At which pressure does the lattice parameter c of GaAlP2 (P3m1) reach 6.06 Å, within 0.02 Å? Runs with r2SCAN in GPAW answer this. Runs are restricted to 0, 5, 10 and 20 GPa, and the search is confined to these settings.

First, 0 GPa: the run gives 6.36 Å. It is known that pressure usually shortens the lattice parameters. Because the current value is too high, the next run used 10 GPa and obtained 6.18 Å. The last two runs, joined by a straight line, point to about 16.7 GPa. At 20 GPa, the nearest available setting, the result is 6.05 Å. That result is within the tolerance, and the search stops after three runs.